This search fixes the biaxial strain in the (001) plane for which CdTe (rock salt) reaches a density of states near the Fermi level of 0.345 states/eV per atom, give or take 0.004 states/eV per atom. Calculations: rSCAN, VASP 6.6.1. The setup allows runs at -4.5, -3, -1.5 and 0 % and at no other settings.

Starting point −3 %. Result: 0.309 states/eV per atom. That is too low, and one run does not show which way to go. A second run at −4.5 % gives 0.265 states/eV per atom.

The linear estimate from the last two runs points to −1.8 %. We run at −1.5 %, the closest setting we have, and get 0.337 states/eV per atom. The trend is right but the step too small. We push on to 0 % and obtain 0.346 states/eV per atom. The run at 0 % gives 0.346 states/eV per atom, which meets the target of 0.345 states/eV per atom. The search takes four runs.